The task was to find the share of Ba replaced by Ca that brought the density of Ba3SrNb2O9 (P-3m1) to 4.339 g/cm³, within 0.100 g/cm³. Calculations were done with PBEsol in the unnamed code. The search was limited to the settings for which runs were possible, namely 0, 33.3, 66.7 and 100 %.

Starting at 33.3 %, we obtained 5.368 g/cm³. Too high, with no direction known from one run: the next run was at 66.7 % and gave 4.549 g/cm³. The previous step fell short, so 100 %, further along, came next. It gave 4.013 g/cm³. No setting met the tolerance. The target of 4.339 g/cm³ lay between the results for 66.7 % and 100 %, which are neighbouring settings, but neither was close enough. The closest was 66.7 %, at 4.549 g/cm³, and a straight line between the two results reached the target at about 80 %.

The table below lists all runs described above, in the order in which they were made.

```
share replaced (%),density (g/cm³)
33.3,5.368
66.7,4.549
100,4.013
```